Out of 8 crystals that contain indium, which one has a minimum direct gap of 2.139 eV, to within 0.050 eV? I calculated the candidates one by one with PBEsol+U in Quantum ESPRESSO 7.5. Before these calculations, the structures had been relaxed with a different method, PBEsol. For each candidate, the known mean atomic mass is given in the following table.

<table>
<tr><th>candidate</th><th>structure</th><th>mean atomic mass (u)</th></tr>
<tr><td>InCuO2</td><td>R-3m</td><td>53</td></tr>
<tr><td>In2CdTe4</td><td>I-4</td><td>122</td></tr>
<tr><td>ScZnInO4</td><td>R3m</td><td>41</td></tr>
<tr><td>MgAlInO4</td><td>R3m</td><td>33</td></tr>
<tr><td>CaIn2Te4</td><td>I-4</td><td>111</td></tr>
<tr><td>ZnIn2Te4</td><td>I-4</td><td>115</td></tr>
<tr><td>Zn2In2CdO6</td><td>R3m</td><td>52</td></tr>
<tr><td>AlInCdO4</td><td>R3m</td><td>45</td></tr>
</table>

Among crystals that contain indium, the earlier results show a trend: a higher mean atomic mass mostly comes with a smaller minimum direct gap. This tells us where to look. Starting with AlInCdO4, the calculated minimum direct gap is 1.085 eV. Since the result is too low, I moved to a crystal with a lower mean atomic mass, namely MgAlInO4 (33 u), which gives 2.804 eV. Drawing a straight line through the last two points, the target corresponds to a mean atomic mass near 38 u. The nearest remaining crystal is ScZnInO4 (41 u), which gives 2.007 eV. To sum up the three runs: the results and the search rule point to a mean atomic mass somewhere between 33 u and 41 u for the crystal we want. Looking through the candidates not yet tried, none has a mean atomic mass in that interval. The best result so far remains 2.007 eV, for ScZnInO4.